**Finding the right pressure for a chosen lattice parameter a in MgPbS2 (R3m)**

We set out to find which pressure gives MgPbS2 (R3m) a lattice parameter a of 3.88 Å, within 0.01 Å, by calculating with SevenNet-0 in SevenNet 0.13.0. Only certain settings are open to the calculations here, namely 0, 2, 4, 6 and 8 GPa.

A first calculation at 0 GPa comes out at 4.14 Å. Because pressure usually shortens the lattice parameters, a value that is too high points towards 2 GPa. Running that setting yields 4.07 Å. A straight line through the last two runs reaches the target at about 7.4 GPa. The nearest available setting is 8 GPa, which gives 3.88 Å. That lies within the tolerance, and no further runs are needed.